## Which thickness of a film with (110) faces yields the wanted mean nearest-neighbour distance in Zr2Cu (I4/mmm)

The goal is the thickness of a film with (110) faces at which Zr2Cu (I4/mmm) has a mean nearest-neighbour distance of 2.759 Å, to within 0.004 Å. Each run uses PET-MAD-S 1.6 in UPET. Calculations can be done for 4.5, 6.8, 9 and 11.3 Å and for no other setting.

Start at 6.8 Å. This gives 2.735 Å. That is too low. One run does not show which way to go, so we try 11.3 Å. This gives 2.761 Å. Close enough to the target of 2.759 Å. The search ends after two runs.